The question is at which thickness of a film with (311) faces the mean nearest-neighbour distance of CaF2 (fluorite) reaches 2.2367 Å, within 0.0060 Å. Calculations with r2SCAN+D4 in the unnamed code answer it. Runs are available only at 6.5, 11.4, 16.3 and 21.2 Å.

The first run, at 6.5 Å, gives 2.1642 Å. The starting setting was the most extreme one available. Its value fell short of the target. Settings on the far side do not exist, so the search moved the other way. With 11.4 Å, the value is 2.2360 Å. No further runs are needed. The tolerance is met.